Out of 10 crystals that contain calcium, we want the one with a volume per atom of 20.2 Å³, within 0.7 Å³. Calculations use PET-MAD-S 1.6 in UPET and treat one candidate at a time.

For each candidate we already have the mean atomic mass, which is shown here.

```
candidate          mean atomic mass (u)
CsKCa2As2 (Pmmm)                   67.0
CaSi2 (I4/mmm)                     32.1
Ca2Bi (I4/mmm)                     96.4
Ca3SnO (Pm-3m)                     51.0
CaCd3O4 (Pm-3m)                    55.2
CaIn2Si2 (P4mm)                    65.2
CaCd2P2 (P-3m1)                    65.4
Ca2Li2AsP (Pmm2)                   33.3
CaC2 (C2/m)                        21.4
Ca2Li2SbAs (Pmm2)                  48.5
```

Previous results for crystals that contain calcium indicate that the volume per atom is mostly larger when the mean atomic mass is higher. That helps us choose among the candidates. Starting with Ca3SnO, we find a volume per atom of 22.4 Å³. The value exceeds the target, so Ca2Li2SbAs, with a lower mean atomic mass of 48.5 u, comes next and gives 23.5 Å³. Against the expected trend, Ca2Li2SbAs takes us further from the target. The mean atomic mass alone does not decide the outcome, and we go on. A lower mean atomic mass is sought because the last value is too high. The candidate Ca2Li2AsP (33.3 u) is taken and gives 20.6 Å³. This crystal matches the target of 20.2 Å³, and the search ends after three runs.